## Finding the pressure that gives Al2Ru (Fddd) a chosen maximum zone-centre phonon frequency without LO shift

The target is a maximum zone-centre phonon frequency without LO shift of 484 cm⁻¹ for Al2Ru (Fddd), within 1 cm⁻¹, and the variable to adjust is the pressure. Each run was a calculation with PBEsol in Quantum ESPRESSO. It should be said that runs could only be carried out at 0, 2, 4 and 8 GPa, and no intermediate settings were considered.

I started at 0 GPa, which gives 470 cm⁻¹.
The first run used the setting at one end of the available range, and the value it gave was too low. This meant that only the settings on one side of it were left to try, so the next run used 2 GPa, which gave 477 cm⁻¹.
A linear estimate from the last two runs puts the target at roughly 4.0 GPa, so the next run was at 4 GPa, the closest setting available. It gives 484 cm⁻¹.
This is close enough to 484 cm⁻¹ to meet the tolerance, and so the search ended.